The question here is which of 13 crystals of three elements has a maximum zone-centre phonon frequency without LO shift of 240.8 cm⁻¹, within 7.0 cm⁻¹. The maximum zone-centre phonon frequency without LO shift is calculated with MACE-MPA-0 in MACE, one candidate at a time.

Earlier calculations give the mean nearest-neighbour distance for every candidate, as follows:

| candidate | structure | mean nearest-neighbour distance (Å) |
|---|---|---|
| CoCuSi2 | Pmn2_1 | 2.281 |
| Co3IrRu | I4mm | 2.532 |
| VNiPt | Pmmm | 2.578 |
| BaLaBi | I4/mmm | 3.544 |
| Sr5Se4O | I4/mmm | 2.881 |
| Si4Ge7Sn | Cm | 2.424 |
| Ge3Pb4C | Amm2 | 2.532 |
| SrPbO2 | P4/mmm | 2.596 |
| ZnPb2S3 | I4/mmm | 2.475 |
| MnCoSb4 | P2/m | 2.566 |
| VCrP2 | Imm2 | 2.342 |
| Pt2SeO | P4/mmm | 2.473 |
| In3AgO2 | R-3m | 2.170 |

Among crystals of three elements, a larger mean nearest-neighbour distance has mostly gone with a lower maximum zone-centre phonon frequency without LO shift in earlier results. That helped decide which candidate to try.

First came VCrP2. Its maximum zone-centre phonon frequency without LO shift came out at 352.1 cm⁻¹.

Since the result is above the target, I moved to a larger mean nearest-neighbour distance and took SrPbO2 (2.596 Å), which gave 225.0 cm⁻¹.

Drawing a straight line through the last two results, the target should lie near a mean nearest-neighbour distance of 2.564 Å. The closest remaining candidate is MnCoSb4 (2.566 Å), which gave 249.3 cm⁻¹.

The value is too high, so the next choice was VNiPt, whose mean nearest-neighbour distance is larger at 2.578 Å. It came out at 240.7 cm⁻¹.

Since that is close enough to 240.8 cm⁻¹, this crystal is the one the search was meant to find, and the search ends after four runs.